Selecting among crystals of space group Imm2 that contain arsenic by band gap

Here the aim is to find, among 10 crystals of space group Imm2 that contain arsenic, one with a band gap of 0.615 eV, within 0.040 eV. The calculations use PBE in GPAW 26.7.0 and cover one candidate at a time. These calculations start from structures relaxed with PBEsol. The following table gives the mean atomic mass of every candidate. This property is known in advance.

```
candidate    mean atomic mass (u)
In3BiAsP                    109.9
Nb2AsP                       72.9
Ga2InAs2P                    72.5
GaB2Sb2As                    68.3
BiAs3Te4Se2                 110.2
Ga3BiAsP                     87.3
Al3BiAsP                     66.0
Al6GaInAs8                   59.1
Ga5As3P2                     63.5
AlGa2Sb2As                   80.8
```

Earlier results for crystals of space group Imm2 that contain arsenic show that those with a higher mean atomic mass mostly have a smaller band gap. This guides the choice.

The first calculation is for In3BiAsP. Its band gap is 0.000 eV.

This is too low. So the next candidate should have a lower mean atomic mass. It is AlGa2Sb2As, with a mean atomic mass of 80.8 u. It gives 0.599 eV.

This crystal fits. Two runs were made in all.